The goal is a net spin moment per atom of 0.266 μB for TiHClO (Pmm2), within 0.004 μB. We look for the biaxial strain in the (001) plane that gives it. The runs use PBEsol in GPAW 26.7.0. The catch is that runs exist for -1.6, -0.8, 0, +0.8 and +1.6 % and for nothing in between.

The first run is at -1.6 %. It gives 0.231 μB. At the extreme setting used first, the computed value is too low. The remaining settings lie on a single side, and 0 % is taken next. It gives 0.265 μB. This meets the target 0.266 μB within the tolerance. No more runs are needed.